This section asks which biaxial strain in the (10-10) plane gives ZrMoN2 (P-6m2) an in-plane stress of 10.08 GPa, within 1.00 GPa, and answers it with r2SCAN calculations in VASP. Calculations can be done at -2, -1, +1 and +2 % and at no other setting.

A first calculation at -2 % yields -10.60 GPa. It is known that more stretching needs more tensile stress. With the current value too low, the search continues at +1 %, which yields 4.97 GPa.

By a linear estimate from the last two runs, the target lies at about +2.0 %. The next run is at +2 %, the nearest available setting, and gives 9.60 GPa. This agrees with 10.08 GPa to within the tolerance, and the search is complete.

All runs described in this section are collected in the following table in the order they were carried out.

```
strain (%)  in-plane stress (GPa)
-2                         -10.60
1                            4.97
2                            9.60
```